The ionisation energy of 12 single layers is calculated one candidate at a time, with HSE06@PBE in GPAW, until one reaches 6.4 eV within 0.1 eV. Structures were relaxed beforehand with PBE+D3(BJ).

The table gives the band gap of every candidate from earlier calculations.

```
candidate     band gap (eV)
PbI2                    3.3
Hf3SeS5                 1.8
LiPH2O2                 6.8
ZrHf2Se4S2              1.4
CaAsTe3                 1.4
LiGaCl4                 4.6
ZnCd3Se4                2.9
YIO                     4.7
Si2CO2                  3.9
BiSbTeSe2               1.4
Bi2Se2S                 1.5
Bi2Sb4Te6Se3            1.1
```

The choice is guided by earlier results for single layers: a larger band gap usually comes with a higher ionisation energy. For Bi2Sb4Te6Se3, the first candidate, the ionisation energy is 5.2 eV. The value lies below the target, so PbI2 is chosen for its larger band gap, 3.3 eV. It yields 6.8 eV. Drawing a straight line through the two most recent results points to a band gap of roughly 2.8 eV. Among the candidates left, ZnCd3Se4 lies closest, at 2.9 eV, and its calculation returned 6.7 eV. The last two results, joined by a straight line, suggest a band gap of about 1.7 eV. The nearest candidate still available is Hf3SeS5 at 1.8 eV. It gives 6.6 eV. Too high. Next is a crystal with a smaller band gap: ZrHf2Se4S2, at 1.4 eV. It gives 6.1 eV. Following a linear estimate, the target should lie at a band gap of about 1.6 eV. No remaining crystal is closer to this than Bi2Se2S, at 1.5 eV. Its result is 6.3 eV. This is within the tolerance, and the search stops at this crystal after six runs.